Sought: the pressure that brings the lattice parameter a of Si (diamond) to 5.4327 Å, within 0.0010 Å. Each run uses SCC-DFTB in DFTB+. The choice is limited to 0, 0.5, 1 and 1.5 GPa, since calculations are possible at these settings and at no others.

The search begins at 0 GPa, with a result of 5.4596 Å.

It is known that pressure usually shortens the lattice parameters. Because the current value is too high, the next run used 1 GPa and obtained 5.4413 Å.

The last two runs, joined by a straight line, point to about 1.47 GPa. At 1.5 GPa, the nearest available setting, the result is 5.4325 Å.

Since the result is within the tolerance, the search ends.

Each run mentioned above appears in the table below, listed in the order it was made.

```
pressure (GPa),a (Å)
0,5.4596
1,5.4413
1.5,5.4325
```